Pressure as a control parameter for the lattice parameter a of Al (fcc)

We want to find the pressure at which Al (fcc) has a lattice parameter a of 3.89 Å, to within 0.01 Å. The calculations are done with EAM in LAMMPS. No settings other than 0, 2.5, 5 and 10 GPa can be used for a run.

At 0 GPa, the first calculation gives 4.05 Å. Known from physics: pressure usually shortens the lattice parameters. With the current value too high, the search moves to 2.5 GPa and obtains 4.01 Å.

A straight line through the two latest points gives about 10.0 GPa. We run the nearest available setting, 10 GPa, and get 3.90 Å. The result is within the tolerance, which completes the search. In total we made three runs.